# Tuning the band gap of Zn2TeS (R3m) by strain along [0001] under uniaxial stress

This search determines the strain along [0001] under uniaxial stress that brings the band gap of Zn2TeS (R3m) to 1.207 eV, within 0.006 eV. Calculations use HSE06 and are performed in VASP. The crystal structures were relaxed beforehand with PBE. Runs are available only at the following settings: 0, +0.75, +1.5 and +2.25 %.

Starting at 0 %, the result is 1.245 eV. The first run used a setting at one end of the available range and gave a value above the target. Only settings on one side remain. The next run uses +0.75 % and gives 1.206 eV. This value lies within the tolerance around the target of 1.207 eV, so the search stops here. The exact target value of 1.207 eV lies at about +0.731 %, according to interpolation between runs.